A survey of crystals that contain carbon for a target minimum direct gap

To identify, among 9 crystals that contain carbon, a crystal with a minimum direct gap of 2.59 eV to within 0.10 eV, r2SCAN calculations in the unnamed code are carried out for one candidate after another.

For each candidate the mean nearest-neighbour distance has been computed before, and the results are set out here.

```
candidate,structure,mean nearest-neighbour distance (Å)
SnP2H5CI3,Amm2,1.85
ScAl3C3,P6_3/mmc,2.06
CO2,C222_1,1.38
TiC2O6,C222,1.42
Si4SnC5,P3m1,1.90
MgCN2,P6_3/mmc,1.47
Si2SnCO8,Cmmm,1.69
TiSi2C3,I-4m2,1.92
Al2CS,R3m,2.03
```

Earlier results for crystals that contain carbon show that those with a larger mean nearest-neighbour distance mostly have a smaller minimum direct gap, and this guides the choice of candidate. The calculation for CO2, the first candidate, yields 7.88 eV. This is too high, so a crystal with a larger mean nearest-neighbour distance is taken next: ScAl3C3, whose mean nearest-neighbour distance is 2.06 Å. It gives 1.72 eV. A straight line through the last two results puts the target at a mean nearest-neighbour distance of about 1.96 Å. Of the remaining candidates, TiSi2C3 comes nearest (1.92 Å), and it gives 1.12 eV. The calculation for TiSi2C3 runs counter to the rule of thumb and takes the result further from the target. Clearly, the mean nearest-neighbour distance is not the whole story, and the search continues. The next candidate, Si2SnCO8, has a smaller mean nearest-neighbour distance, namely 1.69 Å, since the last result was too low. Its value is 2.60 eV. This is the crystal that was sought, and the search ends after four runs.